Finding the share of Sr replaced by Pb at which Sr2CuO3 (Immm) reaches a chosen lattice parameter b

The aim is a lattice parameter b of 3.941 Å for Sr2CuO3 (Immm), within 0.002 Å, by changing the share of Sr replaced by Pb. Each setting was calculated with PBEsol, using the unnamed plane-wave code. Keep in mind that we can only run the calculations at 0, 25, 50, 75 and 100 %, so the answer has to be one of those settings.

At 75 %, the starting point, the result is 3.931 Å. That lies below the target, and from one run there is no way to know the right direction. So I checked 100 %, and it gives 3.942 Å. This result is within the tolerance, which ends the search. Exactly 3.941 Å would lie at about 97.7 %, judging by interpolation between the runs.